I looked for a crystal among 12 crystals of space group Im-3m whose volume per atom is 27.349 Å³, allowing 1.000 Å³ either way, using PBE in the unnamed code on one candidate at a time.

Each candidate is listed with its mean atomic mass, known beforehand.

\begin{tabular}{lr}
\hline
candidate & mean atomic mass (u) \\
\hline
Ga4ICl3 & 64.0 \\
SiB4 & 14.3 \\
LiH3 & 2.5 \\
Ti4B & 40.5 \\
Na3TlCl4 & 51.9 \\
LuH4 & 35.8 \\
CdBr6 & 84.5 \\
BiSe4 & 105.0 \\
Hg3W & 196.4 \\
Cs4Sb & 130.7 \\
Sn3Te & 120.9 \\
NaRu3W4 & 132.7 \\
\hline
\end{tabular}

Among crystals of space group Im-3m, a higher mean atomic mass has mostly gone with a larger volume per atom in earlier results, so I let that guide which candidate to try.

1. I start with CdBr6, which gives 37.673 Å³.
2. The result is too high. Next is Ga4ICl3, whose mean atomic mass is lower at 64.0 u, and it gives 27.091 Å³.

This crystal meets the target within the tolerance, and I stopped after two runs.